The target is a volume per atom of 15.947 Å³ (within 0.020 Å³) for Mo (bcc). Calculations with PW91 in GPAW 26.7.0 locate the required share of Mo replaced by W. Runs are available at 0, 25, 50, 75 and 100 % and at no intermediate values.

At 0 %, the initial calculation yields 15.777 Å³.

Here the first setting, taken from one end of the range, gave too low a result. Consequently, the search moves to 25 %, which gives 15.862 Å³.

Linear estimation from the last two points suggests about 50 %, so 50 % is run next, yielding 15.935 Å³.

This value is within the tolerance, and the search stops here after three runs.